The defect formation energy across titanium vacancies and the search for a match

Our target is a defect formation energy of 5.1 eV, within 0.2 eV, among 12 titanium vacancies. Candidates are calculated one at a time with PET-OMAD-S in UPET 0.3.1. Earlier calculations give the outward shift of the neighbours for every candidate, as summarised in the following table.

| candidate | crystal structure | defect | mean outward shift of neighbours (Å) |
|---|---|---|---|
| Ti2CN | C2/m | Ti vacancy (next to 4 C and 2 N), cell of 31 atoms | 0.052 |
| ZrTiH2 | Pmmm | Ti vacancy, cell of 31 atoms | -0.076 |
| Ti4CN3 | Cmmm | Ti vacancy (next to 2 C and 4 N), cell of 31 atoms | 0.045 |
| TiTaSi4 | F222 | Ti vacancy, cell of 35 atoms | -0.028 |
| TiTa3 | Fm-3m | Ti vacancy, cell of 31 atoms | -0.081 |
| Ti2ZnSn | Pmmm | Ti vacancy, cell of 31 atoms | -0.034 |
| Sc2TiAgN4 | P-6m2 | Ti vacancy, cell of 31 atoms | 0.330 |
| TiTa2NbC4 | P2/m | Ti vacancy, cell of 31 atoms | 0.034 |
| TiZnGa2 | P4/mmm | Ti vacancy, cell of 31 atoms | -0.070 |
| Ti3NbSi4 | Pmmm | Ti vacancy (next to 8 Si and 4 Ti), cell of 31 atoms | -0.047 |
| TiSi | Cmmm | Ti vacancy, cell of 31 atoms | -0.073 |
| ZrHf3Ti2N6 | C2/m | Ti vacancy, cell of 23 atoms | 0.089 |

We are guided by earlier results for titanium vacancies, in which a larger outward shift of the neighbours mostly came with a higher defect formation energy.

For the Ti vacancy in TiTa3, the first candidate, we obtain 2.7 eV.

The result falls short of the target, which points to a larger outward shift of the neighbours. We therefore take the Ti vacancy in Ti4CN3 (0.045 Å) and obtain 5.2 eV.

This meets the target of 5.1 eV within the tolerance, so the search ends with this crystal.